For CoNi2Ru2Si10 (R3m), the aim is a lattice parameter c of 47.93 Å, within 0.03 Å. The question is what pressure gets there, and MACE-MPA-0 calculations in MACE 0.3.16 answer it. Runs are possible at 0, 4, 8 and 12 GPa, and at no other settings.

A first calculation is made at 0 GPa. It returns 48.47 Å. It is well established that pressure usually shortens the lattice parameters. Given that the current value is too high, 8 GPa is the natural next choice, and it yields 48.09 Å.

Drawing a straight line through the last two results points to roughly 11.4 GPa. The closest setting on offer, 12 GPa, yields 47.94 Å. With that, the target of 47.93 Å is met within the tolerance after three runs.

The table below lists every run described above, in the order in which it was made.

| pressure (GPa) | c (Å) |
|---|---|
| 0 | 48.47 |
| 8 | 48.09 |
| 12 | 47.94 |